This section seeks, among 10 crystals of space group Pmmm that contain ruthenium, a crystal whose mean nearest-neighbour distance equals 2.52 Å to within 0.02 Å, with each candidate calculated in turn using PET-OMat-S as implemented in UPET.

Each candidate's mean atomic mass is available beforehand and is given in the following table.

```
candidate   mean atomic mass (u)
Ti2TaRuO8                     42
Hf2TiRuN4                     70
Ta2Co3Ru3                    105
TaAlCoRu                      92
Al3NiRu2                      57
CoNi8Ru3                      69
NiPtRu2                      114
Al4NiPt2Ru                    82
CoRuWMo                      110
TaCoRuMo                     109
```

For crystals of space group Pmmm that contain ruthenium, earlier results indicate that a higher mean atomic mass mostly comes with a larger mean nearest-neighbour distance. This relation is used to direct the search. For the first candidate, CoRuWMo, the result is 2.69 Å. Since this is too high, a crystal with a lower mean atomic mass is taken next: TaAlCoRu, with a mean atomic mass of 92 u, which gives 2.63 Å. Drawing a straight line through the two most recent results places the target near a mean atomic mass of 59 u, so Al3NiRu2, the closest of those left at 57 u, is calculated next and yields 2.54 Å. This crystal thus meets the target of 2.52 Å, which concludes the search.